This search aims to find the biaxial strain in the (110) plane at which Au2Pb (cubic Laves) attains a mean nearest-neighbour distance of 2.980 Å, to within 0.003 Å, using SevenNet-0 calculations in SevenNet. Because the runs could be performed only at 0, +1.2, +2.4 and +3.6 %, the search for the wanted value is restricted to these settings.

A first calculation at 0 % gives 3.035 Å. With the first run at a limit of the range and its value too high, the search could move in one direction only. It turned next to +1.2 %, and the result was 3.011 Å. Following a linear estimate of about +2.8 % from the last two runs, we take the closest available setting, +2.4 %, which gives 2.992 Å. The straight line through the two latest points crosses the target at about +3.2 %, and the nearest available setting, +3.6 %, yields 2.978 Å. This meets the target of 2.980 Å within the tolerance, and the search stops.